Setting the band gap of Cd2TeSe (P3m1) by pressure

The goal is the pressure at which Cd2TeSe (P3m1) has a band gap of 0.989 eV, to within 0.010 eV. Each run uses G0W0@PBE in VASP. Before these calculations, each structure was relaxed with LDA. The available settings are 0, 2, 4 and 8 GPa. No others can be computed.

The first setting tried is 0 GPa. It yields 0.892 eV. The result is too low, and the first run sat at the edge of the range. So only one direction is left. Running 4 GPa gives 1.007 eV. Of the runs at 0 GPa and 4 GPa, one is above the target and one below. The next run, at 2 GPa, between the two, gives 0.957 eV. Result of the search: no setting fits. 0.989 eV sits between the values for the neighbours 2 GPa and 4 GPa, and both are too far off. The nearer is 4 GPa, at 1.007 eV. Joining the two results by a straight line gives about 3.3 GPa.